The task is to find a crystal with an energy above the bulk of 0.423 J/m², within 0.009 J/m². There are 15 sheets that contain selenium to choose from. We calculate them one by one with PBE+D3(BJ) in CP2K 2026.2.

Earlier calculations give the layer spacing of each candidate. The table below lists them.

```
candidate,form,layer spacing (Å)
Ga2SeS,2 layers,7.6675
InSe,2 layers,8.4278
BiSbTe2Se,3 layers,9.9222
GeSnSe4,2 layers,5.8826
Sb4Te4SeS,2 layers,9.7420
SnSeS,2 layers,5.8351
Al2TeSe,2 layers,8.2968
GeSeS,3 layers,5.7953
GaSe,2 layers,8.0617
BiSbSe3,2 layers,9.4473
GaSbTeSe2,2 layers,9.6148
Sb2Se3,3 layers,9.3568
Bi2Sb2Te3Se3,2 layers,9.7586
Sn2SeS3,2 layers,5.7387
GaIn3Te2Se2,2 layers,8.6031
```

The layer spacing helps us here. In earlier results for sheets that contain selenium, crystals with a larger layer spacing mostly also had a higher energy above the bulk.

The search begins with Sn2SeS3, which gives 0.398 J/m². The result is too low. A crystal with a larger layer spacing should help. We choose GeSnSe4, at 5.8826 Å, and get 0.416 J/m². This is the crystal we want. It took two runs to find it.